This search looks for a crystal with a volume per atom of 34.165 Å³, within 0.900 Å³, among 11 crystals that contain potassium. Each candidate is calculated separately with PET-MAD-S 1.6 as implemented in UPET 0.3.1.

The mean atomic mass of each candidate is already known and is listed below.

```
candidate         structure  mean atomic mass (u)
K2Te           antifluorite                    69
KHgBr3     cubic perovskite                    96
K2PtCl6               Fm-3m                    54
K2CO3              P6_3/mcm                    23
K9Te3HF2              P-3m1                    52
K2TeBr6              P4/mnc                    76
K2Se3                Cmc2_1                    63
K2CaZnF6             P4/mmm                    30
KNaPbPN                Pmm2                    63
KSc2AgSe4              P2/m                    69
K2AgWI6               Fm-3m                   113
```

Earlier results for crystals that contain potassium show that those with a higher mean atomic mass mostly have a larger volume per atom. This guides the choice of candidates.

Starting with K2AgWI6, the calculated volume per atom is 37.895 Å³. As the result lies above the target, KHgBr3 is chosen next for its lower mean atomic mass of 96 u. It yields 34.083 Å³. KHgBr3 meets the target with 34.083 Å³, after two runs.